In this example, the question is at which strain along [001] under uniaxial stress the uniaxial stress of ZrTiO4 (I-4m2) reaches -3.1 GPa, within 0.3 GPa. To answer it, we run calculations with CHGNet 0.3.0 in the chgnet package. You cannot pick any value you like here. Runs are possible at -3, -1.5, +1.5 and +3 %, and at no other settings.

Starting at +1.5 %, the result is 1.0 GPa. So far the value is too high. Since more stretching needs more tensile stress, the next setting should lie on the side this points to, so we try -1.5 %. It gives -1.6 GPa. Using a straight line through the two latest results, the estimate is about -3.2 %. The closest setting we can use is -3 %, and it yields -2.9 GPa. Since this lies within the tolerance, no further runs are needed.